We determine the strain along [001] under uniaxial stress at which SiGe3C4 (P-43m) has a mean nearest-neighbour distance of 1.9619 Å. The tolerance is 0.0004 Å. Calculations use GFN1-xTB as implemented in tblite. Calculations are available only at -1, 0, +1 and +2 %.

We start at 0 %. This gives 1.9567 Å. The current result is too low. It is known that stretching a crystal usually moves its atoms apart. This points to +1 %, which yields 1.9594 Å. A linear estimate from the last two runs points to about +1.9 %. We run the closest available setting, +2 %. This yields 1.9622 Å. This is within the tolerance, so no further run is needed.